# The in-plane Young's modulus of sheets that contain lead: a screening for a specified value

The question is which of 12 sheets that contain lead has an in-plane Young's modulus of 48.6 N/m, within 2.0 N/m. The in-plane Young's modulus is calculated for one candidate at a time with PBEsol in the unnamed code. Earlier calculations provide the mean nearest-neighbour distance for every candidate. These values are given in the following table.

| candidate | mean nearest-neighbour distance (Å) |
|---|---|
| PbCl2 | 2.89 |
| CdPb2Br6 | 2.83 |
| Sn2Pb2SeS3 | 2.63 |
| SnPbSeS | 2.66 |
| Pb3I5Cl | 3.07 |
| Pb2BrN | 2.44 |
| SnPbO2 | 2.21 |
| PbSnS2 | 2.60 |
| PbBr2 | 3.03 |
| Cd2PbBr6 | 2.80 |
| PbICl | 2.99 |
| Pb2SeS | 2.73 |

The choice of the next candidate is guided by earlier results for sheets that contain lead, in which a larger mean nearest-neighbour distance is mostly accompanied by a lower in-plane Young's modulus.

The first crystal taken up is PbSnS2, and its in-plane Young's modulus is found to be 52.6 N/m. Since the value exceeds the target, the next candidate should have a larger mean nearest-neighbour distance. The calculation for SnPbSeS, whose mean nearest-neighbour distance is 2.66 Å, gives 52.0 N/m. On a linear estimate from the last two results, the target corresponds to a mean nearest-neighbour distance of about 3.00 Å. The nearest remaining candidate is PbICl, with 2.99 Å. It gives 13.3 N/m. The straight line defined by the two most recent results reaches the target at a mean nearest-neighbour distance near 2.69 Å. Accordingly, Pb2SeS is calculated next, its mean nearest-neighbour distance of 2.73 Å being the closest among those left. The result is 48.9 N/m. The result matches the target of 48.6 N/m within the tolerance, so this crystal is the one sought, found after four runs.